We seek, among 11 crystals that contain molybdenum, one with a longitudinal speed of sound of 6.36 km/s (tolerance 0.10 km/s). Candidates are calculated one by one with PET-MAD-S 1.6 in UPET. For every candidate the mean atomic mass is known in advance:

```
candidate,structure,mean atomic mass (u)
TaWMoAs3,Amm2,114.3
WMoAsP3,Cm,74.6
NbMo3,Immm,95.2
BaMo3Te3,P6_3/m,115.4
WMoB4,P-6m2,53.8
NbMoN2,P-3m1,54.2
MoSiC2,P-4m2,37.0
MoSiAs,P4/nmm,66.3
Nb4W3Mo,Pm,127.4
TiMoGe2,P4mm,72.3
Ru3Mo3P2,Pm,81.6
```

For crystals that contain molybdenum, earlier results show the longitudinal speed of sound is mostly lower where the mean atomic mass is higher. That points the way. The calculation for Nb4W3Mo, taken first, gives 4.46 km/s. Too low. We therefore take NbMo3, whose mean atomic mass is lower (95.2 u), and obtain 5.37 km/s. From the last two results, a straight line places the target at about 60.2 u in mean atomic mass. We take NbMoN2 (54.2 u) and obtain 8.04 km/s. Linearly, the target corresponds to a mean atomic mass of about 80.0 u. Among the remaining crystals, Ru3Mo3P2, with 81.6 u, is nearest. It gives 6.31 km/s. We have found the crystal matching 6.36 km/s, after four runs.